Calculations with rev-vdW-DF2 in VASP were used to determine at which biaxial strain in the (0001) plane the effective electron mass of Sc4GeTe7 (P-3m1) came to 0.609 mₑ, within 0.005 mₑ. Runs could be performed only at -0.8, 0, +0.8 and +1.6 %.

The search began at −0.8 %, which gave 0.582 mₑ.

At the outermost setting the value was too low. This left the settings on one side only, and of these 0 % was taken next. It gave 0.610 mₑ.

This met the target within the tolerance, which concluded the search.